Using PBEsol in SIESTA 5.4.2, we calculate the ionisation energy of 8 films with (001) faces one by one until one reaches 7.337 eV within 0.200 eV. The structures come from a prior relaxation with r2SCAN.

Each candidate already has a calculated band gap, shown in the table.

\begin{tabular}{lrrr}
\hline
candidate & crystal structure & film & band gap (eV) \\
\hline
HfTiO4(001) & C2/m & 19.4 Å & 3.134 \\
LuVO4(001) & I4\_1/a & 8.2 Å & 2.553 \\
ZnSb(001) & Pbca & 8.1 Å & 0.652 \\
Sr2PdO3(001) & Immm & 12.7 Å & 0.211 \\
Ta2O5(001) & C2/c & 10.7 Å & 2.874 \\
NaSb(001) & P2\_1/c & 5.5 Å & 1.243 \\
Cu2S(001) & P4\_32\_12 & 13.0 Å & 1.046 \\
YWN3(001) & C2/c & 8.7 Å & 1.558 \\
\hline
\end{tabular}

The search draws on earlier results for films with (001) faces, in which the ionisation energy is mostly higher where the band gap is larger. Our first calculation, on Ta2O5(001), returns 8.113 eV. Too high. The next candidate, YWN3(001), has a smaller band gap (1.558 eV) and yields 5.346 eV. A linear estimate from the last two results suggests a band gap of about 2.505 eV. Among those left, LuVO4(001) is nearest, at 2.553 eV. Its result is 7.261 eV. With this result the search finds its crystal and stops after three runs.